### Finding the biaxial strain in the (001) plane that brings FeS (P4/nmm) to a chosen density

We look for the biaxial strain in the (001) plane that brings the density of FeS (P4/nmm) to 4.70 g/cm³, within 0.01 g/cm³, using PBE+D3(BJ) calculations in VASP 6.6.1. Only the settings -0.8, 0, +0.8 and +1.6 % are available for calculation.

Starting at -0.8 %, we get 4.76 g/cm³. The current value is too high. It is known that stretching a crystal usually lowers its density, so the search shifts to +0.8 % and finds 4.70 g/cm³. The value falls inside the tolerance around the target, which ends the search after two runs.